**Picking a crystal by formation energy from crystals of three elements**

Among 12 crystals of three elements, I want the one whose formation energy comes to -0.70 eV/atom within 0.09 eV/atom. The formation energy is calculated with RPBE in SIESTA 5.4.2, candidate by candidate.

Table of volume per atom for the candidates, taken from earlier calculations:

| candidate | structure | volume per atom (Å³) |
|---|---|---|
| Ga2SbP | P3m1 | 26.6 |
| ScAlO3 | C2/m | 11.7 |
| Ge2SnPb | P-4m2 | 33.5 |
| Al2PN | P-4m2 | 15.4 |
| Na3Li3P2 | P3m1 | 20.4 |
| TiCoSi | P-62m | 13.3 |
| Mg3In3Ge2 | Pm | 24.1 |
| W2MoO9 | P-3m1 | 14.2 |
| MgGeN2 | P3m1 | 12.9 |
| AlGaO3 | R32 | 9.7 |
| HfNbN2 | P4/mmm | 11.5 |
| TiNbCl6 | Fm-3m | 28.7 |

Earlier results for crystals of three elements show that those with a larger volume per atom mostly have a higher formation energy. I use this to choose the next candidate.

1. I start with AlGaO3: -2.22 eV/atom.
2. Since the value is too low, I pick Na3Li3P2, whose volume per atom is larger at 20.4 Å³. Result: -0.45 eV/atom.
3. Above target, so I go to Al2PN, with a smaller volume per atom of 15.4 Å³, and get -0.71 eV/atom.

It matches -0.70 eV/atom within the tolerance, so this is the crystal I wanted.